## Screening films with (11-20) faces by net spin moment per atom

The target is a net spin moment per atom of 1.07 μB, within 0.03 μB, and the candidates are 9 films with (11-20) faces. Calculations with PBE in the unnamed plane-wave code are run for one of them at a time.

Earlier calculations give the density of states near the Fermi level of each candidate, as listed below.

| candidate | crystal structure | film | DOS within 0.2 eV of the Fermi level (states/eV per atom) |
|---|---|---|---|
| Co2Ni3Cu2(11-20) | R3m | 3.7 Å | 1.307 |
| CoPt(11-20) | R-3m | 8.1 Å | 1.256 |
| Ta3V2N5(11-20) | – | 7 Å, V at the surface | 0.320 |
| Co3Ge2(11-20) | P-6m2 | 5.9 Å | 1.085 |
| CoNiPt(11-20) | P3m1 | 4.0 Å | 1.415 |
| La2ScFeO6(11-20) | P-6m2 | 5.7 Å | 0.211 |
| CrNiTe2(11-20) | – | 8 Å, Te at the surface | 0.753 |
| Ni2Cu5(11-20) | R-3m | 6.3 Å | 0.719 |
| Co3Ag2Rh(11-20) | – | 8 Å, Rh at the surface | 1.260 |

In earlier results for films with (11-20) faces, the density of states near the Fermi level and the net spin moment per atom mostly rise together: a higher density of states near the Fermi level tends to come with a larger net spin moment per atom. This informs which candidate we take.

First we calculate Co3Ge2(11-20) and obtain 0.58 μB. The value falls short, so we go to CoNiPt(11-20), whose density of states near the Fermi level of 1.415 states/eV per atom is higher. We obtain 1.06 μB. This is the crystal we were looking for, and the search ends here.